Crystals that contain titanium: search for a given formation energy

To find which of 11 crystals that contain titanium reaches a formation energy of -0.7136 eV/atom within 0.1000 eV/atom, we ran PBEsol calculations in GPAW 26.7.0, one candidate at a time. Each candidate's mean nearest-neighbour distance had been calculated earlier. These values are given below.

```
candidate             mean nearest-neighbour distance (Å)
Ti4ZnGaC2 (P-6m2)                                  2.2755
Ti4CN2 (I-4m2)                                     2.0622
Ba3ZrTi2O9 (P4mm)                                  2.1509
Mg2ZrTiO6 (Fm-3m)                                  2.0971
Lu2TiAlO6 (I4/m)                                   1.9658
Ti5SiC6 (P31m)                                     2.0017
Ba2TiTaO6 (Fm-3m)                                  2.1850
TiNiPtRu (P4mm)                                    2.5698
Hf3Ti2Si3 (P6_3/mcm)                               2.6618
Ti2TaNbAl8Ni4 (Fmm2)                               2.5448
Ti3Fe6Sn2C (P-3m1)                                 2.3046
```

Earlier results for crystals that contain titanium showed that those with a larger mean nearest-neighbour distance mostly have a higher formation energy. This guided the choice of candidates.

The search began with Lu2TiAlO6. Its formation energy was -3.1276 eV/atom. Too low. The next candidate, Ti3Fe6Sn2C, had a larger mean nearest-neighbour distance of 2.3046 Å and came out at -0.0323 eV/atom. A straight line through the last two results put the target at a mean nearest-neighbour distance of about 2.2300 Å. The nearest remaining candidate was Ba2TiTaO6 (2.1850 Å), which gave -3.1204 eV/atom. Joining the last two results by a straight line gave a mean nearest-neighbour distance of about 2.2782 Å. We took Ti4ZnGaC2, the nearest remaining candidate at 2.2755 Å, and got -0.6995 eV/atom. So this was the crystal in question, found after four runs.